This protocol describes a search through 9 crystals of space group I-4m2 that contain arsenic for a band gap of 0.335 eV, within 0.040 eV. The candidates are calculated one by one with GPAW at the PW91 level. For each candidate, the volume per atom is known from previous calculations, as listed here.

```
candidate,volume per atom (Å³)
In3As2P,28.3
Ga3SbAs2,25.8
Al2GaSb2As,27.6
Al2InSb2As,29.4
Al3SbAs2,25.5
Ga3As2P,23.0
Al3As2N,18.2
In3SbAs2,31.4
Al3As2P,22.6
```

Previous results for crystals of space group I-4m2 that contain arsenic suggest a rule we can use here: a larger volume per atom mostly comes with a smaller band gap. We pick candidates accordingly.

The first calculation, for In3SbAs2, gives 0.000 eV. The result is below the target. We therefore choose a candidate with a smaller volume per atom, namely Al2InSb2As (29.4 Å³), and obtain 0.307 eV. This value matches the target of 0.335 eV, so the crystal is the one sought, and we stop here.